**Finding the share of Mg replaced by Cd that gives MgZnSeS (P3m1) a chosen lattice parameter a**

Calculations with PET-OMAD-S in UPET 0.3.1 are used to find the share of Mg replaced by Cd at which the lattice parameter a of MgZnSeS (P3m1) comes to 3.976 Å, within 0.002 Å. Runs are possible at 0, 33.3, 66.7 and 100 %, and not at any setting in between.

The result of the first run, at 100 %, is 4.014 Å.

The first run used a setting at one end of the available range, and its result was too high. Only settings on one side of it remain, so the next run uses 33.3 %, which gives 3.977 Å.

This meets the target of 3.976 Å within the tolerance, and no further runs are needed.